Which biaxial strain in the (001) plane gives GeSnO4 (P2_1/c) a mean nearest-neighbour distance of 1.915 Å, within 0.001 Å? To find out, we calculate the mean nearest-neighbour distance with PBEsol in the unnamed code at several settings. The choice is restricted to -1.6, -0.8, 0, +0.8 and +1.6 %, since these are the only settings at which a run can be made.

Starting at 0 %, we find 1.920 Å. So far the value is too high. Physics gives a clear hint here: stretching a crystal usually moves its atoms apart. Following that hint, we move to −0.8 % and obtain 1.915 Å. This result lies within the tolerance, which completes the search.